**Finding the pressure that gives HfCoSi (half-Heusler) the wanted minimum optical phonon frequency**

Question: at which pressure does HfCoSi (half-Heusler) reach a minimum optical phonon frequency of 224.98 cm⁻¹, to within 1.00 cm⁻¹? The answer comes from PBEsol calculations run in GPAW 26.7.0. We only have calculations at 0, 3, 6 and 12 GPa, so those are the settings to choose from.

The search begins at 6 GPa, with a result of 212.62 cm⁻¹. Too low so far. To see which way the value moves, we add a run at 0 GPa, which gives 198.90 cm⁻¹.

Drawing a straight line through the last two results puts the target near 11.4 GPa. The nearest setting we can use is 12 GPa, with a result of 224.60 cm⁻¹. That result is within the tolerance, which ends the search.